At which pressure does the band gap of GeTeO4 (Cmmm) come to 0.587 eV, within 0.007 eV? Calculations with PBE in CP2K 2026.2 answer this. Only the settings 0, 5, 10, 15 and 20 GPa can be used for the calculations.

A first run at 0 GPa gives 0.630 eV.

The starting setting sat at the edge of what is available, and the value it produced is too high. That leaves only settings on one side. Running 5 GPa next gives 0.584 eV.

The value falls within the tolerance of the target, which completes the search in two runs.